For Ga2In2AsP3 (Pm), the biaxial strain in the (001) plane is varied until the density comes to 4.49 g/cm³, within 0.01 g/cm³. The calculations use SevenNet-l3i5 in SevenNet. No settings other than -0.75, 0, +0.75 and +1.5 % can be run.

A first calculation at 0 % yields 4.59 g/cm³. The search moves to +0.75 %, because the value is too high and stretching a crystal usually lowers its density. At +0.75 % the result is 4.54 g/cm³. A linear estimate from the last two runs puts the target near +1.50 %. The next run is at +1.5 %, the closest setting available, and gives 4.49 g/cm³. That meets the target of 4.49 g/cm³. Search complete.